Screening crystals that contain mercury for a target bulk modulus

We are given 11 crystals that contain mercury and need one with a bulk modulus of 41.1 GPa, to within 3.0 GPa. Candidates are calculated one by one using PET-OMat-S in UPET 0.3.1. Here are the candidates together with their volume per atom, taken from earlier calculations.

| candidate | structure | volume per atom (Å³) |
|---|---|---|
| Mg2Hg2GePb3As8 | C2 | 29.61 |
| HgS | rock salt | 21.71 |
| Ga2HgSe4 | I-4 | 27.22 |
| Cr12CdHgGe2 | Fm-3 | 12.94 |
| GaCuHg2Se3S | Cm | 25.48 |
| Mg3Hg3As2P | P-6 | 21.78 |
| MgHg5S6 | Cm | 26.31 |
| MgCdHgTe3 | P3m1 | 35.90 |
| HgSnN2 | P3m1 | 16.96 |
| Mg3HgSe2S2 | Cm | 25.83 |
| Zn2CdHgTe2Se2 | Pm | 29.89 |

Since earlier results for crystals that contain mercury show that a larger volume per atom mostly comes with a lower bulk modulus, the volume per atom serves as a guide.

1. The first candidate is Cr12CdHgGe2, whose bulk modulus comes out as 190.3 GPa.
2. Too high, then. Next is MgCdHgTe3, whose volume per atom of 35.90 Å³ is larger, and it yields 34.1 GPa.
3. As the value falls short of the target, the next candidate should have a smaller volume per atom. This is Zn2CdHgTe2Se2, at 29.89 Å³, which gives 41.8 GPa.

This is the crystal we were looking for, so the search ends.